**Adjusting the pressure to set the lattice parameter b of WMoTe4 (Cm)**

This section describes a search: at which pressure does the lattice parameter b of WMoTe4 (Cm) come to 3.492 Å, within 0.003 Å? The calculations were done with PBE+D3(BJ), using VASP. Only the settings 0, 1, 2, 3 and 4 GPa can be computed, and the search is restricted to these values.

Our starting point is 0 GPa, which gives 3.508 Å. The result so far is too high, and pressure usually shortens the lattice parameters. On that basis the search continues with 1 GPa, which returns 3.493 Å. With this result inside the tolerance, the search is complete. It took two runs in total.